## Choosing biaxial strain in the (0001) plane to set the volume per atom of InAlN2 (P3m1)

At which biaxial strain in the (0001) plane does the volume per atom of InAlN2 (P3m1) reach 12.792 Å³, within 0.030 Å³? I answer this with LDA calculations in CP2K 2026.2. I can run calculations only at the following settings: -1.5, -0.75, 0, +0.75 and +1.5 %.

Run one, at 0 %: 12.664 Å³.

So far the result is too low. Because stretching a crystal usually gives it more volume, the next run used +0.75 %. It gives 12.800 Å³.

The value is close enough to 12.792 Å³, so I end the search after two runs.